### Finding the biaxial strain in the (111) plane at which ZnS (zinc blende) reaches a set volume per atom

For ZnS (zinc blende), find the biaxial strain in the (111) plane at which the volume per atom comes to 20.14 Å³ within 0.03 Å³. Each run is a calculation with PET-OMat-S in UPET. Results can be obtained for -0.5, 0, +0.5 and +1 %, and for no other settings.

Starting at 0 %, the result is 20.20 Å³. Here the value is too high. It is known that stretching a crystal usually gives it more volume, so -0.5 % is chosen next. The run gives 20.06 Å³. The target of 20.14 Å³ lies between the results for -0.5 % and 0 %, which are neighbouring settings, but neither result is within the tolerance. The closest is 0 %, with 20.20 Å³. A straight line between the two results reaches the target at about -0.21 %.